# Finding the biaxial strain in the (100) plane that gives BiSBr (Pnma) a chosen strain normal to the plane

Calculations with PBE+D3(BJ) in VASP are used to answer one question: at which biaxial strain in the (100) plane does BiSBr (Pnma) reach a strain normal to the plane of 1.368 %, within 0.300 %? Only a fixed set of settings can be run: -3, -1.5, +1.5 and +3 %.

Our first run is at +1.5 %. It yields -1.221 %. Here the result is too low. Since a crystal that is stretched in a plane usually gets thinner across it, we can tell where to look rather than guess. The next run uses -3 %, and it yields 2.536 %.

A straight line through the last two runs reaches the target at about -1.6 %. The nearest available setting is -1.5 %, which gives 1.283 %. The result lies within the tolerance, so no further runs are needed.